### What thickness of a film with (110) faces brings the mean nearest-neighbour distance of Cu (fcc) to a target value

The question is at which thickness of a film with (110) faces the mean nearest-neighbour distance of Cu (fcc) reaches 2.4867 Å, within 0.0010 Å. I answered it with calculations using EAM in LAMMPS. Keep in mind that calculations could only be done for 5.1, 6.3, 7.6 and 8.9 Å.

At 8.9 Å, the first calculation comes out at 2.5105 Å. With the first run at the end of the range already too high, the search could only move one way. Running 6.3 Å gave 2.5043 Å.

Still short of the target after a step the right way, so the run goes on to 5.1 Å. It gives 2.4865 Å. Close enough: the result is within tolerance, and three runs were needed in total.